We look among 12 crystals of three elements for one whose band gap equals 2.44 eV to within 0.10 eV. Each candidate in turn receives an AM05 calculation in VASP. All structures enter these calculations after a prior relaxation with PBE.

Each candidate comes with a known mean atomic mass, listed here.

\begin{tabular}{lrr}
\hline
candidate & structure & mean atomic mass (u) \\
\hline
Ge2SiN4 & I-42d & 32.8 \\
ZrTiS4 & Pmmn & 44.6 \\
NiAgRu & Fmm2 & 89.2 \\
ScFeGe & P-62m & 57.8 \\
MgSnO2 & Imma & 43.8 \\
CaFe2Se4 & I4\_1/amd & 66.8 \\
YAl5N6 & C2/m & 25.7 \\
HfRuN2 & P-3m1 & 76.9 \\
SiPbC2 & P3m1 & 64.8 \\
GaBAs2 & R3m & 57.6 \\
MgSeO4 & Cmcm & 27.9 \\
InNi2Sb & Pmn2\_1 & 88.5 \\
\hline
\end{tabular}

The choice of the next candidate follows a trend seen in earlier results for crystals of three elements: a higher mean atomic mass mostly comes with a smaller band gap.

1. We begin with SiPbC2, which gives 0.28 eV.
2. Since the result falls short of the target, the next candidate has a lower mean atomic mass. We take MgSeO4 (27.9 u) and find 2.99 eV.
3. Drawing a straight line through the two latest results, we expect the target at a mean atomic mass of roughly 35.4 u. Ge2SiN4, with 32.8 u, lies nearest among the rest. It yields 2.39 eV.

The result meets the target of 2.44 eV, so this crystal is the one sought.